## Finding a match in band gap among crystals that contain oxygen

The question is which of 13 crystals that contain oxygen has a band gap of 8.490 eV, within 0.100 eV. I calculated the band gap with HSE06@PBE in GPAW, one candidate at a time. Structural relaxation was done separately, with PBEsol, before any of these values were calculated.

For each candidate, the mean atomic mass is already available:

| candidate | mean atomic mass (u) |
|---|---|
| Sr2WMoO8 (I-4) | 48.6 |
| Zr2GeO6 (C222) | 39.0 |
| AlGa7C2O8 (P1) | 37.1 |
| AgNbO3 (P4/mbm) | 49.8 |
| LaMg2TaO6 (C2/m) | 46.4 |
| CaHf4Zn2SnO12 (Immm) | 59.8 |
| Li2TaSbO6 (R-3) | 41.3 |
| SiCO4 (P2_1) | 17.3 |
| LuGa2InO6 (P-3m1) | 52.5 |
| TaGe2BiO6 (Amm2) | 63.1 |
| GePbO2 (Cmc2_1) | 78.0 |
| SnO2 (P2_13) | 50.2 |
| ZrO2 (Pnma) | 41.1 |

Earlier results for crystals that contain oxygen show that a higher mean atomic mass mostly goes with a smaller band gap, so that's a useful guide for picking the next candidate.

1. Starting with ZrO2, the calculated band gap is 6.234 eV.
2. The value falls short, so the search moves to a lower mean atomic mass. SiCO4, with 17.3 u, comes out at 8.473 eV.

It's within the tolerance, so this is the one. Total: two runs.